Which of 15 crystals that contain boron has a volume per atom of 8.8 Å³, within 0.4 Å³? We calculate the volume per atom for one candidate at a time with AM05 in VASP. The mean atomic mass is already known for each candidate.

| candidate | structure | mean atomic mass (u) |
|---|---|---|
| CsBSe3 | P2_1/c | 76 |
| Sc2BC2 | I4/mmm | 25 |
| GaBP2 | P-4m2 | 36 |
| B2SbN | R3m | 39 |
| B2PN | P3m1 | 17 |
| ScGaB2N4 | Amm2 | 24 |
| BSi2N | Pmm2 | 20 |
| B2AsN | R3m | 28 |
| AlBN2 | P3m1 | 16 |
| B4Sb3As | P-43m | 60 |
| B3PN2 | I-4m2 | 15 |
| CoNiB2 | P4/mmm | 35 |
| Cd3Si3B2C2 | P-6m2 | 47 |
| YNi2B2C | I4/mmm | 40 |
| Nb3B2 | P4/mbm | 60 |

Earlier results on crystals that contain boron show mean atomic mass and volume per atom rising together in most cases. So a higher mean atomic mass points to a larger volume per atom. Starting with B2AsN, we obtain 9.7 Å³. Since the value is too high, the next candidate has a lower mean atomic mass. That is Sc2BC2, with 25 u. Its result is 11.6 Å³. Sc2BC2 breaks the rule, since its result moved away from the target. The mean atomic mass alone does not decide. We continue. Since the value is too high, the next candidate has a lower mean atomic mass. That is AlBN2, with 16 u. Its result is 8.2 Å³. A straight line through the last two results puts the target at a mean atomic mass of about 18 u. The closest remaining candidate is B2PN, at 17 u. It gives 8.7 Å³. This is the crystal we looked for.